### Selecting by refractive index among crystals of space group R3m

My question here is which of 8 crystals of space group R3m reaches a refractive index of 1.509, with a tolerance of 0.040. I answered it by calculating candidates one after another with r2SCAN in the unnamed code. The geometries come from an earlier relaxation with PBEsol. I begin with the band gap of the candidates, known from earlier calculations and given in the table below.

```
candidate  band gap (eV)
Sr2ClF3            6.642
CsPbCl3            2.326
ScAlN2             3.475
GaAlN2             3.196
SiGe4SnN8          2.034
ZrSi2N4            2.581
Ba2ClF3            6.631
AlGaAsP            1.691
```

My choice is guided by earlier results for crystals of space group R3m, in which those with a larger band gap mostly show a lower refractive index.

1. A first calculation, for CsPbCl3, gives 1.909.
2. This is too high, so I turned to a crystal with a larger band gap: ScAlN2, whose band gap is 3.475 eV. It gives 2.332.
3. With ScAlN2 the value went the wrong way, against the expected tendency. Clearly the band gap does not settle the matter alone, and the search goes on. Since the value exceeds the target, the next candidate should have a larger band gap. I chose Ba2ClF3 (6.631 eV) and obtained 1.546.

The search is over: this is the crystal that meets the target of 1.509.